**A search over crystals of space group P2_1/m that contain oxygen for a set bulk modulus**

We have 9 crystals of space group P2_1/m that contain oxygen. We look for one with a bulk modulus of 18.9 GPa, within 4.0 GPa. Each candidate is calculated separately with MACE-MPA-0, using MACE 0.3.16.

From earlier calculations, each candidate has a known formation energy. The table gives them.

| candidate | formation energy (eV/atom) |
|---|---|
| BaHfAl2O6 | -3.027 |
| Li4H3IO3 | -1.651 |
| BeAl2O4 | -3.066 |
| YCdBrO2 | -2.262 |
| Y2Si2O7 | -3.383 |
| BaTiAl2O6 | -2.897 |
| BeAlGaO4 | -2.646 |
| LaScO3 | -3.636 |
| Y2O3 | -3.623 |

To choose, we look at earlier results for crystals of space group P2_1/m that contain oxygen. There, a lower bulk modulus mostly goes with a higher formation energy.

For BaHfAl2O6, the first candidate, we get 70.6 GPa.

We are too high. A crystal with a higher formation energy should help. YCdBrO2 has -2.262 eV/atom and gives 44.9 GPa.

The value exceeds the target. Next is Li4H3IO3, with a higher formation energy, namely -1.651 eV/atom. The calculation gives 19.1 GPa.

This crystal meets the target of 18.9 GPa. We stop after three runs.